## Identifying a crystal with a specified bulk modulus among crystals that contain selenium

We looked for a bulk modulus of 51.60 GPa, within 1.00 GPa, among 12 crystals that contain selenium. One candidate at a time was calculated with HISS in the unnamed code. The mean nearest-neighbour distance of each candidate is known from earlier calculations and is listed below.

```json
[
  {"candidate": "Li2Al2SeS3", "structure": "C2", "mean nearest-neighbour distance (Å)": 2.3109},
  {"candidate": "GaInAg2TeSe3", "structure": "P1", "mean nearest-neighbour distance (Å)": 2.5211},
  {"candidate": "Zn2SeO", "structure": "P-4m2", "mean nearest-neighbour distance (Å)": 2.1703},
  {"candidate": "Cd2SeO", "structure": "P-4m2", "mean nearest-neighbour distance (Å)": 2.3699},
  {"candidate": "MgCu2SiSe4", "structure": "I-42m", "mean nearest-neighbour distance (Å)": 2.3550},
  {"candidate": "MgAg2SiSe4", "structure": "I-42m", "mean nearest-neighbour distance (Å)": 2.4098},
  {"candidate": "MgCuAgSiSe4", "structure": "I-4", "mean nearest-neighbour distance (Å)": 2.3821},
  {"candidate": "LiGa2AgSe4", "structure": "I-4", "mean nearest-neighbour distance (Å)": 2.4520},
  {"candidate": "Al2Cu2SeS3", "structure": "C2", "mean nearest-neighbour distance (Å)": 2.2876},
  {"candidate": "Ga2CuAgTe2SeS", "structure": "P1", "mean nearest-neighbour distance (Å)": 2.4320},
  {"candidate": "LiGaSe2", "structure": "I-42d", "mean nearest-neighbour distance (Å)": 2.4343},
  {"candidate": "Mg2AlAgSe4", "structure": "I-42m", "mean nearest-neighbour distance (Å)": 2.4667}
]
```

Earlier results for crystals that contain selenium show that those with a larger mean nearest-neighbour distance mostly have a lower bulk modulus. This trend guides the choice of candidates. MgCuAgSiSe4 was calculated first and gave a bulk modulus of 59.20 GPa. Since the value was above the target, we chose a crystal with a larger mean nearest-neighbour distance. The choice was Ga2CuAgTe2SeS, at 2.4320 Å, which gave 56.15 GPa. A linear estimate based on the last two results points to a mean nearest-neighbour distance of about 2.5064 Å. The next candidate was therefore GaInAg2TeSe3, at 2.5211 Å, which gave 51.61 GPa. It is therefore the crystal that was looked for. The search required three runs.